Which of the crystals with the fluorite structure has the wanted elastic constant C12

Among 10 crystals with the fluorite structure, we look for an elastic constant C12 of 50 GPa within 3 GPa. Candidates are run one after another, with r2SCAN+rVV10 in VASP 6.6.1. For each candidate, the mean nearest-neighbour distance is known from earlier calculations:

| candidate | mean nearest-neighbour distance (Å) |
|---|---|
| HfO2 | 2.1759 |
| ZrSe2 | 2.8428 |
| ZrS2 | 2.7018 |
| CeO2 | 2.3478 |
| CdF2 | 2.3307 |
| SnO2 | 2.1859 |
| NiSi2 | 2.3265 |
| HgF2 | 2.3993 |
| ZrO2 | 2.2005 |
| PbF2 | 2.5519 |

For crystals with the fluorite structure, those with a larger mean nearest-neighbour distance mostly have a lower elastic constant C12. We use this to choose the next candidate. We start with PbF2, which gives 64 GPa. Since the result is too high, the next candidate has a larger mean nearest-neighbour distance: ZrS2, at 2.7018 Å, giving 50 GPa. That is the crystal we were after. The search ends.